The task is to find which of 14 crystals that contain tin has a band gap of 4.1 eV, within 0.2 eV. The band gap is calculated for one candidate at a time with mBJ in VASP 6.6.1. The input structures were relaxed with PBEsol prior to this work. The following table lists the candidates with their mean atomic masses, which are known beforehand.

```
candidate            structure  mean atomic mass (u)
Hf2SiSnO8                 Imm2                  52.6
Mg2SiSnN4                   Pc                  31.4
SiGeSn2O8                 Cmm2                  38.8
Hf2SnPbO6                 Amm2                  77.9
Mg4SiGeSn2N8                P1                  34.2
HfCd2SnO6                   R3                  61.8
Ge5Sn2Te7                 C2/m                 106.7
SnPbO3        cubic perovskite                  74.8
Sc2Sn2Te4Se                 Cm                 101.9
SrHf2SnO6               P4/mmm                  65.9
Cs4SnS4                  P-43m                  86.5
SnPbSeS                    R3m                 109.2
TiZnCdSnO6                  R3                  44.0
SnPbTeS                 P2_1/m                 121.4
```

Among crystals that contain tin, a higher mean atomic mass has mostly been found together with a smaller band gap in earlier results. This trend is used to select candidates. The search starts with SrHf2SnO6, which gives 3.8 eV. Too low. Moving to a lower mean atomic mass, the next run is HfCd2SnO6 (mean atomic mass 61.8 u), with a result of 4.0 eV. The crystal therefore matches the target, and no further candidates are needed.